Which strain along [001] under uniaxial stress gives RhSi (P2_1/c) a mean nearest-neighbour distance of 2.4095 Å, to within 0.0008 Å? PBE runs in VASP settle this. Only the settings -3.6, -2.4, -1.2 and 0 % are available for runs.

A first run at 0 % yields 2.4207 Å. So far the value is too high, and stretching a crystal usually moves its atoms apart. Hence the next run uses -2.4 %. Result: 2.4099 Å. The result is close enough to 2.4095 Å, and the search is complete after two runs.